At which biaxial strain in the (001) plane does the density of MoSiC2 (P-4m2) reach 5.26 g/cm³, within 0.01 g/cm³? Calculations with PET-OMAD-S in UPET 0.3.1 are used to find out. Runs can be performed at 0, +1, +2 and +3 % and at no other settings.

The search begins at 0 %, which gives 5.35 g/cm³. So far the result is too high. It is known that stretching a crystal usually lowers its density. The search therefore moves to +1 %, which gives 5.30 g/cm³. A straight line through the last two runs reaches the target at about +1.8 %. The nearest available setting is +2 %, which gives 5.26 g/cm³. This meets the tolerance. The search is complete.